# Looking for the share of Sn replaced by Pt that gives SnS2 (CdI2 type) the wanted volume per atom

Looking for the share of Sn replaced by Pt that puts the volume per atom of SnS2 (CdI2 type) at 21.12 Å³ to within 0.20 Å³, using HSE06+D3 calculations in VASP. The available settings are limited to 0, 25, 50, 75 and 100 %, and the answer must be sought among these.

At 25 % the first run comes out at 22.14 Å³.

Above target. A second run at 0 % should show the direction. It gives 23.38 Å³.

A straight line through the last two runs hits the target at about 46 %. The nearest available setting is 50 %, which gives 21.05 Å³.

This falls within the tolerance of the target, and the search ends after three runs.